The aim was to find the share of In replaced by Ga at which the volume per atom of InAs (zinc blende) reached 22.66 Å³, within 0.30 Å³. Calculations with r2SCAN in the unnamed code were used. Runs were possible only at 0, 25, 50, 75 and 100 %.

The search started at 25 %, which gave 26.97 Å³.

Since the result was too high and the direction was not yet known, a run at 75 % was added. It returned 24.12 Å³.

Since the last step had not gone far enough, the search continued to 100 %, which gave 22.74 Å³.

As this lay within the tolerance, the search stopped here, having used three runs.